This section records a search for the pressure at which the lattice parameter a of BeTe (NiAs type) equals 3.812 Å to within 0.010 Å. All runs used PBEsol in Quantum ESPRESSO. The answer has to come from runs at 0, 5, 10 and 20 GPa, as I cannot run at any other setting.

The first run, at 10 GPa, gives 3.669 Å. The current value is too low. From physics, pressure usually shortens the lattice parameters. The next setting is therefore 5 GPa, and there the value is 3.731 Å.

Taking the last two runs and joining them by a straight line gives about -1.5 GPa for the target. Running 0 GPa, the closest available, gives 3.809 Å. I accepted this value, since it lies within the tolerance, and made no further runs.